Calculations with PBEsol in GPAW 26.7.0 are used to find the pressure that brings the lattice parameter a of Si9Ge (Cm) to 12.74 Å, within 0.01 Å. Calculations are available only at the following settings: 0, 1.5, 3 and 6 GPa.

A first run is made at 0 GPa. It gives 12.81 Å. It is known that pressure usually shortens the lattice parameters. As the value is too high, the search moves to 3 GPa and obtains 12.68 Å. A straight line through the two latest runs gives about 1.6 GPa. Rounded to the nearest setting, 1.5 GPa, the run yields 12.74 Å. The target of 12.74 Å is thus met within the tolerance, and the search stops here.